TiPt2Se4S2 (single layer): strain along a shortest lattice vector under uniaxial stress required for a target mean nearest-neighbour distance

The task is to find the strain along a shortest lattice vector under uniaxial stress that brings the mean nearest-neighbour distance of TiPt2Se4S2 (single layer) to 2.423 Å, within 0.001 Å, with PBEsol calculations in VASP. Runs could be performed at -2, -1, 0, +1 and +2 % and at no other settings.

The initial run at +2 % yields 2.427 Å. The result is too high, and because stretching a crystal usually moves its atoms apart, the search moves to +1 %, where the value is 2.426 Å. A linear estimate from the last two runs puts the target near -2.0 %. The closest setting available is -2 %, which gives 2.418 Å. Drawn through the last two runs, a straight line meets the target at about -0.1 %. The next run is at 0 %, the nearest setting, and gives 2.423 Å. The result meets the target of 2.423 Å within the tolerance, so the search stops here.